The task is to find the biaxial strain in the (0001) plane that brings the density of Zr2Ti2VN5 (R-3m) to 6.152 g/cm³, within 0.009 g/cm³, with SevenNet-0 calculations in SevenNet 0.13.0. No settings other than -1.6, -0.8, 0, +0.8 and +1.6 % were accessible to the calculations.

Starting at 0 %, the result is 6.235 g/cm³. It is known that stretching a crystal usually lowers its density. As the current value is too high, the next run uses +1.6 % and gives 6.152 g/cm³. This is close enough to the target, and two runs suffice.